Target ionisation energy within a set of films with (010) faces

Using CP2K with PBE, the ionisation energy is calculated for candidates from 9 films with (010) faces, one at a time, until one reaches 4.11 eV within 0.10 eV. The crystal structures were relaxed beforehand with PBEsol, a different method from the one used for the values here.

Earlier calculations give the following values of band gap for the candidates.

| candidate | crystal structure | film | band gap (eV) |
|---|---|---|---|
| Rb2K3Cl5(010) | C2/m | 10.7 Å | 4.336 |
| SiO2(010) | Pna2_1 | 7.1 Å | 4.280 |
| KHS(010) | P2_1/m | 12.2 Å | 3.133 |
| BaSr4O5(010) | Immm | 10.4 Å | 2.463 |
| TiO2(010) | P2_1/c | 9.7 Å | 1.945 |
| Ga2AsP(010) | Cm | 11.7 Å | 1.269 |
| Mg3NiC4(010) | Immm | 4.3 Å | 0.629 |
| TaAlO4(010) | Pbcn | 11.3 Å | 3.368 |
| AlGaB2N4(010) | Cm | 5.7 Å | 2.543 |

In earlier work on films with (010) faces, those with a larger band gap were mostly found to have a higher ionisation energy. Candidates are picked with this in mind.

1. A first calculation, for TaAlO4(010), returns 7.01 eV.
2. The result lies above the target. The next choice, Ga2AsP(010), has a smaller band gap of 1.269 eV and gives 5.17 eV.
3. Since the result is above the target, Mg3NiC4(010) is chosen next for its smaller band gap of 0.629 eV. Its result is 4.07 eV.

This crystal is therefore the one being looked for.